**Picking a crystal with a given maximum zone-centre phonon frequency without LO shift from crystals that contain calcium**

Goal: among 15 crystals that contain calcium, find one whose maximum zone-centre phonon frequency without LO shift is 1056 cm⁻¹, allowing 20 cm⁻¹ either way. We run MACE-MPA-0 in MACE for one candidate at a time.

Earlier calculations give the mean nearest-neighbour distance for each candidate:

| candidate | mean nearest-neighbour distance (Å) |
|---|---|
| BaCaZr2O6 (P4/mmm) | 2.26 |
| Ca2Ir2O5 (P4/mmm) | 2.12 |
| Ca2ZrTiO6 (Fm-3m) | 2.14 |
| CaSc2Si2O8 (P-3c1) | 1.75 |
| NaCaSb (P4/nmm) | 3.12 |
| SrCaHf2O6 (Amm2) | 2.13 |
| Ba2Ca2MgPd3O8 (P4/mmm) | 2.15 |
| Ca2ZnCdO4 (Cm) | 2.13 |
| BaCaO2 (P4/mmm) | 2.63 |
| CaLaAgTeO6 (F-43m) | 2.16 |
| Ca2AgOsO6 (Fm-3m) | 2.14 |
| CaZr2PbO6 (I-42m) | 2.21 |
| RbCaInP2 (P-4m2) | 2.89 |
| CaEuMn4P4 (P2/m) | 2.36 |
| RbCaScN2 (P-4m2) | 2.47 |

For crystals that contain calcium, earlier results suggest that the mean nearest-neighbour distance and the maximum zone-centre phonon frequency without LO shift tend to move in opposite directions: a larger mean nearest-neighbour distance mostly means a lower maximum zone-centre phonon frequency without LO shift. That guides which candidate to try.

The first candidate, Ca2ZnCdO4, gives 495 cm⁻¹. That is too low. The next candidate, CaSc2Si2O8, has a smaller mean nearest-neighbour distance (1.75 Å) and gives 1058 cm⁻¹. So this crystal matches within the tolerance, and the search stops here.